Searching crystals of space group R-3m for a target basal-plane Drude plasma energy

Which of these 12 crystals of space group R-3m has a basal-plane Drude plasma energy of 3.632 eV, within 0.300 eV? We find out by running PBE in VASP on one candidate at a time.

From earlier calculations we already have the Fermi velocity of each candidate, and we put them in a table.

```
candidate	mean Fermi velocity (×10⁵ m/s)
HfTiGe2	3.9
Al2AsP	7.1
TiCo	3.6
IrMo	6.2
FePd	3.7
Al2PN	8.2
ZrTaGe2	4.4
HfTiSi2	4.0
CoPtSe2	2.8
TiTaB2	6.5
Al3Cu	10.2
HfTiC2	5.8
```

If we look at earlier results for crystals of space group R-3m, a higher Fermi velocity mostly comes with a higher basal-plane Drude plasma energy. We choose the next candidate with that in mind.

Our first calculation, for Al2PN, gives a basal-plane Drude plasma energy of 6.142 eV. That is too high, so we pick a crystal with a lower Fermi velocity: HfTiC2, at 5.8 ×10⁵ m/s, which gives 3.511 eV. This crystal fits 3.632 eV, and the search ends here after two runs.